### Search among films that contain tantalum for a prescribed ionisation energy

The search concerns which of 12 films that contain tantalum has an ionisation energy of 4.896 eV to within 0.200 eV. Candidates are evaluated one by one using r2SCAN in VASP. Earlier calculations provide the mean nearest-neighbour distance of every candidate, and these values are collected below.

| candidate | crystal structure | film | mean nearest-neighbour distance (Å) |
|---|---|---|---|
| TaAs(100) | I4_1md | 3.5 Å | 2.5198 |
| TaP(110) | I4_1md | 8.3 Å | 2.4710 |
| TaVO5(010) | P2_1/m | 7.4 Å | 1.7701 |
| TaAlO4(100) | C2/m | 5.8 Å | 1.8361 |
| ScTaN2(11-20) | P6_3/mmc | 6.1 Å | 2.0711 |
| LaTi2TaO8(100) | I-4m2 | 10.6 Å | 1.8701 |
| Ba2TaBiO6(010) | C2/m | 9.1 Å | 2.1427 |
| Sc2TaNbO8(001) | Immm | 3.4 Å | 2.0106 |
| TaTlS3(010) | Pnma | 3.5 Å | 2.3996 |
| Ba2YTaO6(110) | Fm-3m | 11.9 Å | 2.1560 |
| TaInO4(001) | P2/c | 5.2 Å | 1.9102 |
| Ta2O5(001) | C2/c | 8.1 Å | 1.8448 |

Among films that contain tantalum, a lower ionisation energy has mostly been found together with a larger mean nearest-neighbour distance in earlier work. The selection is guided accordingly.

For LaTi2TaO8(100), chosen as the starting candidate, the ionisation energy is found to be 6.989 eV. Since this result is too high, a crystal with a larger mean nearest-neighbour distance is selected next: Ba2YTaO6(110), with 2.1560 Å, which gives 5.393 eV. The value exceeds the target, so a candidate with a larger mean nearest-neighbour distance is chosen. For TaTlS3(010) (2.3996 Å), 6.595 eV is obtained. For TaTlS3(010), the deviation from the target increases rather than decreases, which shows that the mean nearest-neighbour distance is not all that matters. The search proceeds. As the result is too high, TaAs(100) is calculated next, its mean nearest-neighbour distance of 2.5198 Å being larger. It yields 4.989 eV. The target of 4.896 eV is thus met by this crystal, and no further candidates were examined.